# Looking among crystals that contain gallium for a given formation energy

Target: a formation energy of -0.727 eV/atom (tolerance 0.080 eV/atom) among 14 crystals that contain gallium. I run PBE+U in VASP 6.6.1 on one candidate after another.

The volume per atom of every candidate is known from earlier calculations. I list them here.

```
candidate             volume per atom (Å³)
Ga2CoO4 (spinel)                     10.82
Mn2Ga2O5 (Ima2)                      11.40
Gd2GaTc (P6_3cm)                     22.74
Zn4GaCoO7 (P6_3/mmc)                 11.71
MgGa3CoO7 (Cmme)                     13.17
EuGa2Fe6Ge4 (P6/mmm)                 14.33
Gd2Ga9Rh3 (Cmcm)                     17.12
GdAlGa6In3 (R-3c)                    22.95
Eu2Ga2Fe15B3 (R-3m)                  12.88
Al2GaCoO6 (R3)                        9.09
GdCr10Ga3C (Fmm2)                    13.72
Eu2Ga12Ni (P4/nbm)                   19.75
MnGaNiO4 (Imma)                      10.93
EuGa2P2 (P2/m)                       22.48
```

Earlier results for crystals that contain gallium show that those with a larger volume per atom mostly have a higher formation energy. I use this to choose the next candidate. Run 1 is Zn4GaCoO7, giving -1.725 eV/atom. That is below the target. I move to a larger volume per atom and take Gd2Ga9Rh3 (17.12 Å³), which gives -0.690 eV/atom. This crystal meets the target of -0.727 eV/atom, and the search is over.